Searching among zinc-doped crystals for a given substitution energy

The question is which of 12 zinc-doped crystals reaches a substitution energy of 1.053 eV, within 0.100 eV. We answer it by calculating one candidate after the other with r2SCAN in the unnamed code. The change in volume per atom of each candidate is known from earlier calculations and is listed below.

| candidate | crystal structure | defect | change in volume (%) |
|---|---|---|---|
| HfGaNi | P-62m | Zn-doped, cell of 27 atoms | -0.11 |
| Al2CoAg | P4/mmm | Zn-doped, cell of 32 atoms | -0.17 |
| GaCuTe2 | I-42d | Zn-doped, cell of 32 atoms | -0.41 |
| MoN | P6_3mc | Zn-doped, cell of 48 atoms | 0.02 |
| Si | Ia-3 | Zn-doped, cell of 64 atoms | -0.21 |
| AlAg6Bi | Pmm2 | Zn-doped, cell of 32 atoms | -0.16 |
| BaMgF4 | Cmc2_1 | Zn-doped, cell of 24 atoms | 0.64 |
| GeO2 | P3_121 | Zn-doped, cell of 27 atoms | 1.12 |
| AgBC4N4 | P-43m | Zn-doped, cell of 40 atoms | 4.82 |
| CdCN2 | R-3m | Zn-doped, cell of 32 atoms | -2.61 |
| YGa3Pt | I-4m2 | Zn-doped, cell of 25 atoms | -0.11 |
| Ga4InCu3O8 | Pmm2 | Zn-doped, cell of 32 atoms | 0.63 |

To choose the next candidate, we use a trend seen in earlier results for zinc-doped crystals: where the change in volume per atom is larger, the substitution energy is mostly higher as well.

The first candidate is Zn-doped GeO2, and its substitution energy comes out as 5.557 eV.

Too high, then, and so the next candidate should have a smaller change in volume per atom. We take Zn-doped CdCN2 (-2.61 %) and find -0.085 eV.

Since we are below the target, we choose a crystal with a larger change in volume per atom. Zn-doped Si, at -0.21 %, gives 1.023 eV.

The search is finished, since this crystal comes close enough to 1.053 eV. It took three runs.